Finding a crystal with a chosen effective electron mass among crystals that contain oxygen

I want to find, among 13 crystals that contain oxygen, one with an effective electron mass of 3.26 mₑ, within 0.04 mₑ. I compute the candidates one after another with vdW-DF-C09 in SIESTA 5.4.2.

Before starting, I collect the known band gap of each candidate from earlier calculations in a table.

| candidate | band gap (eV) |
|---|---|
| LaGaO3 (cubic perovskite) | 3.32 |
| ScAlO3 (R3c) | 4.73 |
| Na2NbBiO6 (R3) | 0.81 |
| CdMoSiO6 (P312) | 1.72 |
| TiZnO3 (I4/mcm) | 1.62 |
| ZrHf2SnO8 (P1) | 3.14 |
| BaSbO3 (R-3) | 0.40 |
| GeSnO4 (I-4m2) | 0.64 |
| CdTiO3 (I4/mcm) | 1.79 |
| MgZnGeO4 (Imma) | 1.78 |
| HfPbO3 (cubic perovskite) | 2.36 |
| MgCdH4O4 (C2/m) | 2.34 |
| Ca2SO (P4/mmm) | 2.18 |

Earlier results for crystals that contain oxygen show that those with a larger band gap mostly have a larger effective electron mass. I use this to guide the choice of the next candidate.

1. Run 1: HfPbO3, with an effective electron mass of 0.27 mₑ.
2. The value is below the target. I move to ScAlO3, whose band gap is larger (4.73 eV), and obtain 3.28 mₑ.

With this crystal the target is met, and I end the search after two runs.